**Target band gap for In2SbI (P6_3mc) through adjustment of the biaxial strain in the (0001) plane**

Using PBE+D3(BJ) in VASP, we look for the biaxial strain in the (0001) plane at which the band gap of In2SbI (P6_3mc) equals 0.412 eV to within 0.030 eV. For this question the available settings are -1, 0, +1 and +2 %. Intermediate values cannot be run.

The search begins at 0 %, with a result of 0.475 eV. The result lies above the target, but a single run says nothing about the direction. A second run at +1 % gives 0.594 eV. That took us further from the target, so the next run is at −1 % instead, giving 0.348 eV. Settings −1 % and 0 % bracket the target of 0.412 eV, but neither result lies within the tolerance, and there is no available setting between them. The best we can report is 0 %, which gave 0.475 eV. Linear interpolation between the two places the target at about −0.5 %.